**Nb2Pb4O9 (P-3m1): setting the volume per atom by means of pressure**

The pressure is varied until the volume per atom of Nb2Pb4O9 (P-3m1) equals 15.609 Å³ to within 0.070 Å³. Each run is a calculation with PBE in VASP. Calculations are available only at the following settings: 0, 2, 4 and 8 GPa.

At 8 GPa, the starting point, the calculation returns 15.067 Å³. The present value is too low. As pressure lowers the volume per atom, the appropriate next setting is 4 GPa. The calculation at this setting gives 15.651 Å³. The result matches the target within the tolerance, and the workflow stops after two runs. By interpolation between the runs, exactly 15.609 Å³ corresponds to a setting of approximately 4.29 GPa.